This section follows a search through 9 crystals that contain silicon for an effective hole mass of 3.21 mₑ, with a tolerance of 0.08 mₑ, where each candidate was calculated in turn with PBEsol in VASP 6.6.1.

For each candidate, the minimum direct gap is already known from previous calculations and is shown below.

```
candidate           minimum direct gap (eV)
ZnAg2SiS4 (Pmn2_1)                    1.343
MgSiN2 (I-42d)                        3.560
ZrHf2Si3N8 (P1)                       2.607
Si3Ge4 (R3m)                          0.674
Mg2SiGeN4 (P2_1)                      3.574
Zn2SiSnAs4 (I-4)                      0.484
Hf2SiGeO8 (Cmm2)                      2.738
Si5SnC6 (R3)                          2.498
Mg2SiO4 (P-3m1)                       4.681
```

For crystals that contain silicon, previous results indicate that the effective hole mass is mostly larger when the minimum direct gap is larger, and the search made use of this. Starting with Si5SnC6, the calculation yields 0.64 mₑ. To raise the value, the search moves to a larger minimum direct gap and takes Mg2SiO4 (4.681 eV), which gives 3.23 mₑ. That matches 3.21 mₑ within the tolerance, so this crystal is the one being looked for.